The aim is to find the share of Se replaced by Te at which HgPbSe2 (P-4m2) has a volume per atom of 39.6 Å³, within 0.3 Å³. Method: r2SCAN in GPAW 26.7.0. Calculations can be done at 0, 25, 50, 75 and 100 % and at no other setting.

First run: 100 %, result 41.5 Å³.

Starting at the extreme setting left a value that is too high. Every remaining setting lies on one side. The next run uses 50 % and gives 37.8 Å³.

The last two results, joined by a straight line, hit the target at about 74 %. A run at 75 %, the nearest setting, gives 39.6 Å³.

The result lies within the tolerance, so no further run is needed.